Among 9 crystals that contain aluminium, which has a band gap of 2.060 eV, within 0.100 eV? To find out, we calculated the band gap of one candidate at a time with PBE in ABINIT. We did not relax the structures again. They had already been relaxed with PBEsol.

For all candidates, the mean atomic mass is already known. The values are given in the following table.

```
candidate	mean atomic mass (u)
MgAl2O4 (spinel)	20
Al2CoCu (P4/mmm)	44
Ti3AlC (Pm-3m)	37
AlInB3N5 (Cm)	24
AlBN2 (R3m)	16
AlIn2AsN2 (P3m1)	60
Al2In4As3P3 (Pmm2)	69
TiNbAlC (P-6m2)	45
Al2S3 (R3)	30
```

In earlier results for crystals that contain aluminium, the mean atomic mass and the band gap mostly move in opposite directions, so that a higher mean atomic mass goes with a smaller band gap. We use this to pick candidates.

The search begins with TiNbAlC. Its band gap is 0.000 eV. The value lies below the target. A crystal with a lower mean atomic mass is therefore next: AlInB3N5, whose mean atomic mass is 24 u. It gives 2.095 eV. The search is complete: this is the crystal being looked for.